**A target band gap among crystals that contain magnesium**

The question is which of 12 crystals that contain magnesium has a band gap of 1.87 eV, within 0.10 eV. The band gap is calculated with PBEsol in GPAW, one candidate at a time. The structures used here come from an earlier relaxation with PBE. The mean atomic masses of all candidates are known in advance. They are shown below.

```
candidate,structure,mean atomic mass (u)
Mg2Cd2HgSe5,P3m1,86.9
MgBeS4,P2_1/c,26.9
MgCo2O4,Pmmn,29.5
Mg2Pb4SeS5,P3m1,93.1
MgSiO3,C2/c,20.1
MgPbS2,P4/mmm,73.9
MgScAg2,P4/mmm,71.3
MgZnPb6Te8,P2/m,147.1
Mg2ZnCdTe4,P1,92.1
Mg3SeS2,P3m1,36.0
Ba2Mg3Hf2Co2,P2/m,91.4
MgC2,I4/mmm,16.1
```

Candidates are chosen with one trend in mind. In earlier results for crystals that contain magnesium, those with a higher mean atomic mass mostly show a smaller band gap. Candidate one is MgScAg2. Its calculated band gap is 0.00 eV. The last result is too low. A lower mean atomic mass should help, so MgC2 (16.1 u) is calculated. It gives 1.78 eV. This matches the target of 1.87 eV within the tolerance. The search ends with this crystal.